Density of GaS (R-3m) as a function of biaxial strain in the (0001) plane

Sought: the biaxial strain in the (0001) plane that gives GaS (R-3m) a density of 3.953 g/cm³, within 0.010 g/cm³. All runs were made with PBE+D3(BJ) in GPAW. No settings other than -2.4, -1.2, 0, +1.2 and +2.4 % were considered in the calculations.

The first run, at 0 %, gives 3.880 g/cm³. The next run used −2.4 %, which gave 4.020 g/cm³. This setting was chosen on the side indicated by physics, since stretching a crystal usually lowers its density and the preceding value was too low. The last two runs, joined by a straight line, place the target at about −1.3 %. At −1.2 %, the nearest setting available, 3.948 g/cm³ is obtained. The deviation from the target is within the tolerance. The search was therefore closed.